Selecting from crystals that contain oxygen by volume per atom

Using PBE in VASP 6.6.1, we calculate the volume per atom of 13 crystals that contain oxygen one at a time until one comes to 18.7 Å³, within 0.7 Å³. As a guide, the following table lists the mean atomic mass of each candidate, which is known beforehand.

| candidate | structure | mean atomic mass (u) |
|---|---|---|
| Zn4O | P-3m1 | 55.5 |
| Zn2BeO3 | I4/mmm | 31.3 |
| Zn6O | P-3m1 | 58.3 |
| Ca2O | cubic Laves | 32.1 |
| Tm3ZrO | P6/mmm | 122.8 |
| HfAl3O4 | Im-3m | 40.4 |
| AlO2 | P4_2/nnm | 19.7 |
| LaNbO | P4mm | 82.6 |
| Si8O15 | Pmm2 | 20.2 |
| LuAg3O3 | R-3m | 78.1 |
| MgSnO4 | Cmmm | 34.5 |
| SnBiO2 | P-3m1 | 89.9 |
| Sr5AlO2 | P4/mmm | 62.1 |

Earlier results for crystals that contain oxygen show that those with a higher mean atomic mass mostly have a larger volume per atom. This guides the choice of the next candidate.

We start with AlO2, whose volume per atom comes out as 11.1 Å³. The value is below the target, so we turn to a crystal with a higher mean atomic mass. For Zn4O, at 55.5 u, the result is 13.7 Å³. That is too low, so next we take a crystal with a higher mean atomic mass: LuAg3O3, whose mean atomic mass is 78.1 u. It gives 16.7 Å³. Fitting a straight line to the last two results gives a mean atomic mass of about 93.2 u for the target. The best match left is SnBiO2, with 89.9 u, and it gives 18.4 Å³. That matches 18.7 Å³ within the tolerance, so this crystal is the one sought, found after four runs.